The target is an electron affinity of 3.447 eV, within 0.060 eV. There are 10 films that contain aluminium to choose from. Candidates are calculated one by one, using rSCAN in VASP. A separate method was used for the structures. They were relaxed with r2SCAN first.

For each candidate, the band gap has already been calculated. The values are collected below.

```
candidate           crystal structure    film  band gap (eV)
AlN(10-10)                   wurtzite  16.2 Å          3.207
InAlSb2(11-20)                   P3m1   4.5 Å          1.674
Al3Sb2As(010)                    Imm2   6.4 Å          0.417
Al3AsPN(11-20)                   P3m1   7.3 Å          1.675
AlIn2Sb3(100)                   I-4m2   9.1 Å          0.968
Al4GaSb2As3(11-20)                R3m   8.3 Å          1.177
Al4CO4(110)                    Cmc2_1   9.6 Å          0.282
Al2PN(100)                      P-4m2  16.0 Å          1.004
ScAlN2(11-20)                     R3m   6.6 Å          2.314
Al2GaInSb4(010)                    Cm  11.0 Å          0.816
```

For films that contain aluminium, earlier results link two properties. When the band gap is larger, the electron affinity is mostly smaller. The search follows this trend.

Al4GaSb2As3(11-20) is calculated first. The result is 4.157 eV. That is too high. So the next crystal should have a larger band gap. The choice is Al3AsPN(11-20), with a band gap of 1.675 eV. It gives 3.888 eV. A straight line through the last two results puts the target at a band gap of about 2.491 eV. Among the crystals left, ScAlN2(11-20) comes nearest, at 2.314 eV. It gives 2.183 eV. The search ends here without a match. The results so far and the guiding rule place the wanted band gap between 1.675 eV and 2.314 eV. No untried candidate falls in that range. The closest result came from Al3AsPN(11-20), with 3.888 eV.